# Looking among films with (010) faces for one with the wanted minimum direct gap

Using r2SCAN in the unnamed code, the minimum direct gap of 14 films with (010) faces is calculated one at a time until one comes to 2.50 eV, within 0.10 eV.

Here is the mean nearest-neighbour distance of each candidate, as known from earlier calculations:

| candidate | crystal structure | film | mean nearest-neighbour distance (Å) |
|---|---|---|---|
| HfSiO4(010) | Cmmm | 6.5 Å | 1.815 |
| Sc2TeS2(010) | Immm | 10.1 Å | 2.571 |
| YSc2In2N5(010) | Imm2 | 4.6 Å | 2.243 |
| AlGaIn4As6(010) | Cm | 18.9 Å | 2.521 |
| ZrO2(010) | P2_1/c | 7.9 Å | 2.021 |
| GaIn3P4(010) | Cm | 8.2 Å | 2.438 |
| AlGa3As2P2(010) | Cm | 7.9 Å | 2.359 |
| BaZnF4(010) | Cmc2_1 | 21.8 Å | 2.101 |
| MgZn3O4(010) | Cm | 6.5 Å | 1.900 |
| NbGaO4(010) | P2/c | 16.7 Å | 1.896 |
| TiGeO4(010) | Cmmm | 6.4 Å | 1.839 |
| Al2GaInSbAs3(010) | Cm | 10.4 Å | 2.490 |
| ThTi2O6(010) | C2/m | 7.6 Å | 1.886 |
| Ga2HgSe2(010) | – | 9 Å, Se at the surface | 2.569 |

Earlier results for films with (010) faces show that those with a larger mean nearest-neighbour distance mostly have a smaller minimum direct gap, so I used that to guide the choice. First came YSc2In2N5(010). Its minimum direct gap came out at 1.36 eV. That is too low, so the next candidate has a smaller mean nearest-neighbour distance: ZrO2(010), with 2.021 Å. It gave 2.55 eV. That matches the target of 2.50 eV within the tolerance, so this is the crystal I was looking for. It took two runs to find it.